For ZrHfCo4Si4 (Cmmm), we look for the share of Co replaced by Ni at which the Poisson's ratio equals 0.2811 to within 0.0005. Each run uses MACE-MPA-0 in MACE 0.3.16. We can run the calculation at 0, 25, 50, 75 and 100 %, but not at any other setting.

The search begins at 100 %, which gives 0.2867. Run one was made at the edge of the available settings. Its value was too high, which leaves settings on one side only. Setting 50 % comes next and gives 0.2800. The target lies between the results at 50 % and 100 %, so we run at 75 %, which lies between them. It gives 0.2827. No setting meets the tolerance. The target of 0.2811 lies between the results for 50 % and 75 %, which are neighbouring settings, but neither is close enough. The nearer one is 50 %, with 0.2800. A straight line between the two results reaches the target at about 60 %.